Question: at which pressure does the minimum direct gap of TiSiO4 (R-3m) reach 3.34 eV, within 0.01 eV? Answered by calculations with PBE in VASP. Only the following settings are open for runs: 0, 2, 4 and 8 GPa.

First run at 0 GPa: 3.23 eV. The starting setting was the end of the available range, and its value was too low. The search can move in one direction only. Next: 2 GPa, giving 3.27 eV. From a linear estimate through the last two points, the target lies at about 5.5 GPa. The nearest setting available is 4 GPa, which gives 3.30 eV. Straight-line estimate: 6.7 GPa. Next run at the nearest available setting, 8 GPa. Result 3.34 eV. The target was 3.34 eV, and this result is within tolerance. Done.